The following runs, performed with PET-OMat-S in UPET, seek the share of Ni replaced by Co that brings the density of Ni2P (P-62m) to 7.39 g/cm³, with a tolerance of 0.01 g/cm³. Calculations are available only at the following settings: 0, 33.3, 50, 83.3 and 100 %.

The search begins at 50 %, where the result is 7.62 g/cm³. The value is too high, and one run alone does not indicate how the setting should change. A second calculation at 83.3 % yields 7.67 g/cm³. As the last step increased the distance from the target, the direction is reversed and a run at 0 % follows. It yields 7.39 g/cm³. The result is within the tolerance, so no further run is needed. In total, three runs were made.